In this example, the biaxial strain in the (10-10) plane is sought at which the in-plane stress of ZrB2 (P6/mmm) reaches 5.544 GPa, within 0.600 GPa. The question is answered by calculations with PBEsol in VASP 6.6.1. It should be kept in mind that runs are possible at -1, -0.5, +0.5 and +1 % and at no other settings.

The first run is made at -0.5 %, and a value of -3.143 GPa is obtained.

The result obtained so far is too low. This can be corrected by using the fact that more stretching needs more tensile stress. On that basis +1 % is chosen, giving 5.903 GPa. The result is close enough to the target, 5.544 GPa, and no further runs are needed. In total, two runs were made.